Calculations with PBEsol, carried out in VASP, are used to find the biaxial strain in the (0001) plane at which Ti3Ga (P6_3/mmc) has a maximum zone-centre phonon frequency without LO shift of 283.6 cm⁻¹, to within 2.0 cm⁻¹. At settings other than -1.5, -0.75, 0, +0.75 and +1.5 %, no runs could be done.

The search begins at 0 %, where the result is 291.9 cm⁻¹. This value is too high. Since a single run does not indicate in which direction to proceed, a second run is made at +0.75 %. It gives 284.0 cm⁻¹. This lies within the tolerance, and the search ends after two runs.